Selecting the strain along [001] under uniaxial stress for a given density in ZnCdO2 (P4/mmm)

This section seeks the strain along [001] under uniaxial stress for which ZnCdO2 (P4/mmm) attains a density of 7.695 g/cm³, allowing a deviation of 0.005 g/cm³. The density is calculated with PBEsol+U using VASP 6.6.1. Runs were possible at 0, +1.2, +2.4 and +3.6 % only, and the discussion below is confined to these settings.

A first run is made at 0 %, yielding 7.726 g/cm³. At +2.4 %, the calculation gives 7.662 g/cm³. This setting was selected because the preceding value was too high and because stretching a crystal usually lowers its density. A straight line through the last two results reaches the target at about +1.2 %. The nearest available setting is +1.2 %, which gives 7.696 g/cm³. The result agrees with the target of 7.695 g/cm³ to within the tolerance, so no further runs are required.